My aim in this section is to find the strain along [100] under uniaxial stress at which ZrHf2TiSi4 (Pm) attains a density of 7.672 g/cm³, to within 0.009 g/cm³. The calculations were done with r2SCAN, using VASP 6.6.1. The available data are limited to the settings -4.5, -3, -1.5 and 0 %.

I started the search at 0 %, where the value comes out as 7.612 g/cm³. It is known that stretching a crystal usually lowers its density. With the current value too low, this points me towards -1.5 %, where the result is 7.673 g/cm³. That is close enough to 7.672 g/cm³, and the search is complete. By interpolation, the setting that gives exactly 7.672 g/cm³ lies near -1.48 %.